### Finding the pressure that gives SnGeSiC (Pmm2) a chosen mean nearest-neighbour distance

Using PBEsol in VASP, I searched for the pressure at which SnGeSiC (Pmm2) has a mean nearest-neighbour distance of 2.1023 Å, with a tolerance of 0.0010 Å. Because the available runs cover just 0, 1.5, 3 and 4.5 GPa, the question can only be answered to the resolution of these settings.

A first run was made at 0 GPa, and the result is 2.1117 Å. It is known that pressure usually brings the atoms closer together. As the result up to this point was too high, this pointed towards 3 GPa, which gave 2.0932 Å.

A straight line through the last two runs reaches the target at about 1.5 GPa. The nearest available setting is 1.5 GPa, which gives 2.1022 Å. Since this is within the tolerance, the search stopped at this point, having taken three runs.